**Searching crystals that contain iron for a wanted Debye temperature**

Task: which of 16 crystals that contain iron has a Debye temperature of 253.7 K, within 10.0 K? We calculate the Debye temperature with PET-OMat-S in UPET, one candidate at a time.

We already know the mean nearest-neighbour distance of every candidate from earlier calculations:

| candidate | structure | mean nearest-neighbour distance (Å) |
|---|---|---|
| FeCo3Ni3Pt | P4mm | 2.50 |
| MnFe6Ge | P4/mmm | 2.45 |
| Th2GdFe9 | R3m | 2.61 |
| BaFeCuAs2 | I-4m2 | 2.63 |
| Al3Ga3Fe2 | P2/m | 2.37 |
| Fe2Ni2Pt | I4mm | 2.53 |
| TiFe | CsCl type | 2.56 |
| MnFe2Ni | P4mm | 2.44 |
| Fe2CoNi | Cmmm | 2.51 |
| MnFeCoNi9 | P4mm | 2.48 |
| ZrFe6Si6 | P6/mmm | 2.41 |
| Fe3Co2Ni6Pd | Pm | 2.48 |
| VFe | CsCl type | 2.49 |
| Fe12CoNiPt2 | I4/mmm | 2.49 |
| Ti2AlFeO6 | R-3 | 1.95 |
| Fe2Te3Se | Pm | 2.48 |

Which candidate comes next? For crystals that contain iron, earlier results help. A larger mean nearest-neighbour distance there mostly means a lower Debye temperature.

The search begins with MnFeCoNi9, which gives 484.4 K.

The result is too high. Next comes a crystal with a larger mean nearest-neighbour distance. We take BaFeCuAs2 (2.63 Å) and get 248.9 K.

So this crystal is the one we wanted. We stop.